The strain along [001] under uniaxial stress is varied until the calculated transverse strain of Ba2SrTi3O9 (Pm) comes within 0.090 % of -0.395 %. All runs use SevenNet-l3i5 in SevenNet 0.13.0. Calculations can be carried out only at the following settings: -2.4, -1.2, +1.2 and +2.4 %.

Starting at -2.4 %, the calculation gives 0.996 %. At this stage the result was too high. It is known that a crystal that is stretched in one direction usually shrinks across it. Accordingly, the search moved to +1.2 %, where the calculated value was -0.422 %.

As this is within the tolerance of the target value, no further runs were made. The search required two runs. An interpolation between the runs gives about +1.13 % for exactly -0.395 %.